# Tuning the in-plane stress of HfVCoSi2 (I-4m2) by biaxial strain in the (001) plane

The aim is to find the biaxial strain in the (001) plane at which the in-plane stress of HfVCoSi2 (I-4m2) reaches -0.79 GPa, within 0.20 GPa. Calculations with PET-OMat-S in UPET answer this. Only the settings -1, -0.5, +0.5 and +1 % were available for the runs.

We begin at +0.5 %. The result is 0.91 GPa.

The result so far is too high. It is known that more stretching needs more tensile stress. The next run therefore uses -0.5 %. It gives -0.92 GPa.

The result falls within the tolerance. In total, the search took two runs.

An interpolation between the runs places an exact value of -0.79 GPa near -0.429 %.